Screening crystals of space group I4/mmm by basal-plane Drude plasma energy

Among 10 crystals of space group I4/mmm, which one reaches a basal-plane Drude plasma energy of 5.471 eV within 0.100 eV? The basal-plane Drude plasma energy is calculated for a single candidate at a time, using r2SCAN in the unnamed plane-wave code.

For each candidate, the Fermi velocity is available from previous calculations and is listed below.

```
candidate	mean Fermi velocity (×10⁵ m/s)
InAu2	12.335
V2Mo	4.011
Nb2Mo	5.430
AlCuPt2	10.076
Au2Pd	9.809
Hf2Mo	3.605
AgAu2	12.718
AlCuPd2	10.333
In	16.761
Ti2Mo	2.753
```

To choose the next candidate, we rely on a trend seen in earlier results for crystals of space group I4/mmm: a higher Fermi velocity mostly comes with a higher basal-plane Drude plasma energy.

For the first candidate, In, the calculation gives 10.568 eV. To bring the result down, we choose Ti2Mo, whose Fermi velocity is lower at 2.753 ×10⁵ m/s. The calculation gives 5.484 eV. At 5.484 eV, the value for Ti2Mo meets the target of 5.471 eV, and we stop after two runs.